### The biaxial strain in the (0001) plane at which SnS2 (CdI2 type) reaches the in-plane stress I was after

At which biaxial strain in the (0001) plane does the in-plane stress of SnS2 (CdI2 type) come to 1.55 GPa, within 0.20 GPa? I tried to answer this with r2SCAN+D3(BJ) calculations in GPAW 26.7.0. I could only run the calculations at -1, -0.5, +0.5 and +1 %, so the answer has to come from those settings.

My first run, at +0.5 %, gives 0.80 GPa. So far the value was too low. It is well established that more stretching needs more tensile stress, so the next setting to try was +1 %, and it gave 1.57 GPa. That result lies within the tolerance, so two runs were all it took. If I interpolate between my runs, the value should be exactly 1.55 GPa near +0.987 %.